We want to find the share of S replaced by Se at which WS2 (R3m) has a volume per atom of 19.224 Å³, to within 0.100 Å³, using PBE+D3(BJ) in GPAW. Runs are only possible at the following settings: 0, 25, 50, 75 and 100 %.

The first run, at 25 %, gives 17.959 Å³. That is below the target. To see which way the value moves, we also ran at 75 % and obtained 19.231 Å³.

That is close enough to the target of 19.224 Å³, and no further runs are needed. By interpolation between the runs, exactly 19.224 Å³ corresponds to about 74.7 %.